### Which of the films that contain silicon had the ionisation energy we wanted

Here the task was to find, among 13 films that contain silicon, a crystal with an ionisation energy of 8.504 eV (tolerance 0.200 eV). We worked through them one by one with PBEsol calculations in the unnamed plane-wave code. From earlier calculations we already had the mean nearest-neighbour distance of each candidate, listed below.

```json
[
  {"candidate": "SiGeSnN4(010)", "crystal structure": "P2_1/m", "film": "7.8 Å", "mean nearest-neighbour distance (Å)": 1.778},
  {"candidate": "WMoSi2C4(11-20)", "crystal structure": "P3m1", "film": "7.7 Å", "mean nearest-neighbour distance (Å)": 1.881},
  {"candidate": "Ag2HgSiTe4(100)", "crystal structure": "I-42m", "film": "6.3 Å", "mean nearest-neighbour distance (Å)": 2.561},
  {"candidate": "Zn2SiO4(010)", "crystal structure": "Pbam", "film": "14.0 Å", "mean nearest-neighbour distance (Å)": 1.837},
  {"candidate": "Si5Ge4C(100)", "crystal structure": "Imm2", "film": "3.7 Å", "mean nearest-neighbour distance (Å)": 2.136},
  {"candidate": "Hg5Si2Ge3S5(11-20)", "crystal structure": "–", "film": "9 Å, Si at the surface", "mean nearest-neighbour distance (Å)": 2.429},
  {"candidate": "SiGe2Pb(11-20)", "crystal structure": "P3m1", "film": "10.4 Å", "mean nearest-neighbour distance (Å)": 2.477},
  {"candidate": "TiPdSi(110)", "crystal structure": "half-Heusler", "film": "10.3 Å", "mean nearest-neighbour distance (Å)": 2.460},
  {"candidate": "CdAg2SiS4(100)", "crystal structure": "I-42m", "film": "13.8 Å", "mean nearest-neighbour distance (Å)": 2.253},
  {"candidate": "CdSiP2(110)", "crystal structure": "I-42d", "film": "10.0 Å", "mean nearest-neighbour distance (Å)": 2.296},
  {"candidate": "SnSiO4(110)", "crystal structure": "C222_1", "film": "15.4 Å", "mean nearest-neighbour distance (Å)": 1.689},
  {"candidate": "Sr3SiO(001)", "crystal structure": "Pnma", "film": "3.5 Å", "mean nearest-neighbour distance (Å)": 2.555},
  {"candidate": "SiO2(0001)", "crystal structure": "P3_221", "film": "10.9 Å", "mean nearest-neighbour distance (Å)": 1.597}
]
```

The choice was guided by earlier results for films that contain silicon, where those with a larger mean nearest-neighbour distance mostly had a lower ionisation energy.

First up was SiGeSnN4(010). Its ionisation energy was 5.738 eV.

The value was too low. Next came SiO2(0001), a crystal with a smaller mean nearest-neighbour distance (1.597 Å), and it gave 8.369 eV.

That result met the target, and we were done after two runs.